Finding a crystal with a chosen maximum zone-centre phonon frequency without LO shift among crystals of space group Immm that contain platinum

Among 9 crystals of space group Immm that contain platinum, we look for a maximum zone-centre phonon frequency without LO shift of 177 cm⁻¹. Anything within 3 cm⁻¹ will do. The maximum zone-centre phonon frequency without LO shift comes from PBEsol calculations in the unnamed plane-wave code, done for one candidate after another.

We already know the mean nearest-neighbour distance of every candidate from earlier calculations. Here they are.

| candidate | mean nearest-neighbour distance (Å) |
|---|---|
| Cu4Pt | 2.5105 |
| Au2Pt | 2.8276 |
| NbPt2 | 2.7840 |
| Nb2PtSi2 | 2.4720 |
| PtRu2 | 2.6366 |
| PtRh2 | 2.6919 |
| Ag4Pt | 2.8125 |
| Pt2W | 2.7178 |
| VPt2 | 2.6734 |

For crystals of space group Immm that contain platinum, past results show a trend. When the mean nearest-neighbour distance is larger, the maximum zone-centre phonon frequency without LO shift is mostly lower. We let this guide the search.

1. We start with Pt2W. The result is 190 cm⁻¹.
2. Too high, so the next pick has a larger mean nearest-neighbour distance. That is NbPt2, at 2.7840 Å, and it comes out at 199 cm⁻¹.
3. Against expectation, NbPt2 moved us away from the target. The mean nearest-neighbour distance does not settle everything. We continue the search. Since the value exceeds the target, the next candidate should have a larger mean nearest-neighbour distance. This is Ag4Pt, at 2.8125 Å, which yields 175 cm⁻¹.

So this is the crystal that matches the target of 177 cm⁻¹. The search ends.